To find which of 10 crystals of space group P3m1 has a minimum direct gap of 3.262 eV within 0.070 eV, calculations with HSE06@PBE in GPAW were carried out candidate by candidate. Relaxation of the crystal structures had been carried out with PBEsol before these calculations. The following table gives the known mean atomic mass of every candidate.

```json
[
  {"candidate": "GePb2Te2S", "mean atomic mass (u)": 129.0},
  {"candidate": "LaYS3", "mean atomic mass (u)": 64.8},
  {"candidate": "ZnSiCS", "mean atomic mass (u)": 34.4},
  {"candidate": "MgCd3Sn4O8", "mean atomic mass (u)": 60.3},
  {"candidate": "Mg5HgS6", "mean atomic mass (u)": 42.9},
  {"candidate": "Al2GaP3", "mean atomic mass (u)": 36.1},
  {"candidate": "Si3SnO8", "mean atomic mass (u)": 27.6},
  {"candidate": "Al3Ga3As4P2", "mean atomic mass (u)": 54.3},
  {"candidate": "ZnCd2S3", "mean atomic mass (u)": 64.4},
  {"candidate": "Mg4TeSe3", "mean atomic mass (u)": 57.7}
]
```

Among crystals of space group P3m1, a higher mean atomic mass has been found in earlier results to go mostly with a smaller minimum direct gap, and the choice of candidates was guided accordingly.

First, Al2GaP3 was calculated, yielding a minimum direct gap of 2.988 eV. This result is too low, so a candidate with a lower mean atomic mass was taken next: Si3SnO8, with a mean atomic mass of 27.6 u. It gave 5.120 eV. Drawing a straight line through the last two results gives a mean atomic mass of about 35.0 u. Calculation of ZnSiCS, the nearest remaining candidate at 34.4 u, yielded 3.301 eV. The result matches the target of 3.262 eV, and the search among the crystals was ended.